This memo reports a search for the share of Ag replaced by Al at which TiAg3 (P6_3/mmc) has a formation energy of -0.0452 eV/atom, to within 0.0200 eV/atom. All runs use r2SCAN in the unnamed plane-wave code. Only the following settings can be checked: 0, 33.3, 83.3 and 100 %.

The first run, at 83.3 %, gives -0.3120 eV/atom.
That is too low, and one run does not show which way to go. A second run at 0 % gives 0.1401 eV/atom.
A straight line through the last two runs reaches the target at about 34 %. The nearest available setting is 33.3 %, which gives -0.0472 eV/atom.
This lies within tolerance of the target of -0.0452 eV/atom, and the search ends after three runs.